The objective was a mean nearest-neighbour distance of 2.62 Å, within 0.03 Å, from one of 10 crystals of space group Pmn2_1. Candidates were calculated one after another in SevenNet 0.13.0 with SevenNet-l3i5. Known values of the mean atomic mass for the candidates are tabulated below.

```
candidate	mean atomic mass (u)
GaAlN2	31
HgSO4	49
GaAlP2	40
CoNiSiGe	55
GaCd2AgS4	66
BaCaH4	30
Ge2SnPb	118
GaAlAs2	62
CoPtSi2	78
NiCuAgSn	87
```

Previous results for crystals of space group Pmn2_1 had shown that a higher mean atomic mass was mostly accompanied by a larger mean nearest-neighbour distance, and the next pick was based on this.

1. A first calculation for CoPtSi2 returned 2.33 Å.
2. The value was below the target. Ge2SnPb followed, with a higher mean atomic mass of 118 u, and yielded 2.69 Å.
3. Since the value exceeded the target, NiCuAgSn was chosen for its lower mean atomic mass of 87 u. The result was 2.62 Å.

The requirement was met, and no further crystals were examined.